# Films with (010) faces that contain sulfur screened for a target ionisation energy

The aim is to identify, among 8 films with (010) faces that contain sulfur, one with an ionisation energy of 5.841 eV (within 0.070 eV), calculating candidates one after another with r2SCAN+rVV10 in VASP 6.6.1. For every crystal, the structure entering these calculations had first been relaxed with PBEsol. Each candidate's band gap has been obtained in earlier calculations. The values are summarised in the following table.

```
candidate       crystal structure                     film  band gap (eV)
Cu2SnS3(010)                   Cc                   17.2 Å          0.200
V2SO4(010)                      –   12 Å, S at the surface          1.296
BaSrSn2S4(010)                  –  12 Å, Sr at the surface          2.046
GaAgSeS(010)                   Cc                   12.3 Å          1.706
BaCaSn2S4(010)                  –  12 Å, Ca at the surface          2.094
BaSnS2(010)                     –  12 Å, Ba at the surface          2.107
Ge3TeSeS(010)                  Cm                    5.9 Å          0.648
BaSn2PbS4(010)                  –  12 Å, Pb at the surface          2.064
```

Earlier results for films with (010) faces that contain sulfur show that those with a larger band gap mostly have a lower ionisation energy. This trend guided the choice of candidates.

To begin, V2SO4(010) is taken, giving an ionisation energy of 6.961 eV.

As the value is above the target, BaSnS2(010) is chosen next for its larger band gap of 2.107 eV, and it gives 3.886 eV.

Joining the last two results by a straight line gives an estimated band gap of about 1.591 eV, and GaAgSeS(010), with 1.706 eV, is the closest candidate left. Its result is 5.978 eV.

Too high. A crystal with a larger band gap is chosen, BaSrSn2S4(010) (2.046 eV), and gives 4.195 eV.

No crystal meeting the criterion was found. Taken together, the computed results and the search rule place the required band gap between 1.706 eV and 2.046 eV, and none of the candidates not yet computed lies in this window. The nearest value obtained was 5.978 eV, for GaAgSeS(010).